Which of 14 crystals of four elements has a minimum direct gap of 1.183 eV, within 0.070 eV? We calculate the minimum direct gap one candidate at a time with LDA in GPAW. All crystal structures had been relaxed with rev-vdW-DF2 prior to these calculations. For guidance, the mean atomic mass of each candidate is listed:

| candidate | structure | mean atomic mass (u) |
|---|---|---|
| MgGeSn2O6 | R3 | 43.0 |
| WSiAs2O8 | Pm | 40.8 |
| GePbPBr | Pmn2_1 | 97.7 |
| KGaBr2Cl2 | C2/m | 56.6 |
| AlGa3B2N6 | Cm | 28.5 |
| W2Mo2Te7Se | P3m1 | 127.6 |
| MoSiN2Cl4 | Amm2 | 36.7 |
| YGeSb3Te7 | P3m1 | 118.3 |
| ScGeSb3Te7 | P3m1 | 114.7 |
| ZrSn2SeS5 | P3m1 | 63.1 |
| MgGe2Sn3O6 | P4mm | 51.8 |
| ZrTi2Pb3O9 | P4mm | 63.5 |
| WMoTeS3 | P3m1 | 83.9 |
| YGe2SbSe5 | P3m1 | 83.4 |

Among crystals of four elements, a higher mean atomic mass has mostly gone with a smaller minimum direct gap in earlier results, and this guides the search.

MgGeSn2O6 is tried first, with a minimum direct gap of 2.076 eV.

The result exceeds the target. Next is WMoTeS3, with a higher mean atomic mass of 83.9 u, which yields 1.184 eV.

This crystal meets the target of 1.183 eV, ending the search after two runs.